Finding the strain along [0001] under uniaxial stress that gives LiAlO2 (R-3m) a set volume per atom

At which strain along [0001] under uniaxial stress does the volume per atom of LiAlO2 (R-3m) come to 8.10 Å³, within 0.01 Å³? We find out with PBEsol in Quantum ESPRESSO. Only a fixed set of settings is available: -0.5, 0, +0.5 and +1 %.

The first run, at -0.5 %, gives 8.03 Å³. Physics points the way here: stretching a crystal usually gives it more volume. With the value too low, we pick 0 %. The result is 8.06 Å³. The linear estimate from the last two runs is about +0.67 %. The nearest setting we can use is +0.5 %. The result is 8.10 Å³. That is close enough to 8.10 Å³, and we stop here after three runs.